The thickness of a film with (11-20) faces is sought at which FeCoNi (P3m1) has a density of states near the Fermi level of 0.929 states/eV per atom, with a tolerance of 0.004 states/eV per atom. Calculations with PBE in SIESTA decide the question. Only the settings 4, 6, 8 and 10 Å can be computed.

At 10 Å the calculation yields 0.922 states/eV per atom. An extreme setting was used first and gave a value below the target. The search is thus confined to the settings on the opposite side, of which 6 Å is taken next. It yields 0.995 states/eV per atom. Bracket: 6 Å to 10 Å. Next run at 8 Å: 0.932 states/eV per atom. With this result the target of 0.929 states/eV per atom is reached within the tolerance, and the search stops.